## Setting the density of Ti2CN (R-3m) by variation of pressure

Calculations with r2SCAN+rVV10, performed in the unnamed code, were used to establish at which pressure the density of Ti2CN (R-3m) came to 5.32 g/cm³ within a tolerance of 0.01 g/cm³. Runs were possible only at the following settings: 0, 2.5, 5, 7.5 and 10 GPa.

The initial setting was 0 GPa, for which 5.19 g/cm³ was obtained.
The current value was too low, and because pressure raises the density, the search turned to the side this implied. At 2.5 GPa the result was 5.23 g/cm³.
The last two results, joined by a straight line, pointed to roughly 8.1 GPa. Since 7.5 GPa was the nearest available setting, the run was made there, giving 5.32 g/cm³.
As this was within the tolerance, the search stopped at that point.

Every run mentioned above appears in the following table, arranged in the order of execution.

```
pressure (GPa),density (g/cm³)
0,5.19
2.5,5.23
7.5,5.32
```